## Finding a crystal with a chosen density of states near the Fermi level among films with (110) faces

Among 11 films with (110) faces, we search for one with a density of states near the Fermi level of 1.380 states/eV per atom within 0.030 states/eV per atom, calculating each candidate separately with r2SCAN in the unnamed plane-wave code. Earlier calculations provide the mean nearest-neighbour distance of each candidate, as listed below.

```
candidate        crystal structure                    film  mean nearest-neighbour distance (Å)
IrO2(110)                 I4_1/amd                   6.8 Å                                1.917
Ba2FeBiO6(110)               Fm-3m                  11.7 Å                                2.061
ZrTiSi2Ge2(110)               F222                   4.4 Å                                2.547
Ti(110)                        fcc                  14.3 Å                                2.819
ScHfCu2(110)                P4/mmm                  11.3 Å                                2.683
Mo(110)                        bcc                  19.9 Å                                2.691
Zr2Ta3C5(110)                    –  8 Å, Zr at the surface                                2.060
NiW(110)                    P4/mmm                   9.4 Å                                2.549
TaVC2(110)                  P4/mmm                  10.9 Å                                2.094
NbC(110)                 rock salt                  11.0 Å                                2.178
RuO2(110)                     Pa-3                   6.8 Å                                1.889
```

The choice was guided by earlier results for films with (110) faces, among which those with a larger mean nearest-neighbour distance mostly also have a higher density of states near the Fermi level.

The first calculation, for Zr2Ta3C5(110), gives 0.236 states/eV per atom. Because this is too low, we move to a larger mean nearest-neighbour distance and calculate Ti(110), whose mean nearest-neighbour distance is 2.819 Å. This gives 1.362 states/eV per atom. This crystal meets the target within the tolerance, which ended the search after two runs.